## Which of the crystals that contain arsenic has the wanted effective hole mass

Goal: among 13 crystals that contain arsenic, find one whose effective hole mass is 0.111 mₑ within 0.010 mₑ. Method: LDA calculations in CP2K, one candidate after another. The table below lists the minimum direct gap for each candidate. These values come from earlier calculations.

```
candidate    structure  minimum direct gap (eV)
Al3AsP2           Imm2                     1.51
As3N5             Imm2                     1.70
AlGa4As5           I-4                     0.76
AlGa2SbAs2          Cm                     0.61
ScAl2InAs4        P3m1                     0.96
Al2InSb2As          Cm                     0.65
Al6AsP5          P-4m2                     1.39
Al5As2P3         I-4m2                     1.54
Al4As3P           Amm2                     1.41
Al4As3P             Pc                     1.43
Al2InAsP2         P3m1                     1.09
Sc2Al2GaAs5       Imm2                     1.00
Al5SbAs2P2         R3m                     0.79
```

The choice is guided by earlier results for crystals that contain arsenic. In these, the crystals with a larger minimum direct gap mostly also have a larger effective hole mass. We start with Al2InSb2As, which gives 0.135 mₑ. The value exceeds the target, so a crystal with a smaller minimum direct gap comes next. For AlGa2SbAs2, with 0.61 eV, the result is 0.106 mₑ. The result lies within the tolerance around the target, which makes this crystal the answer to the search.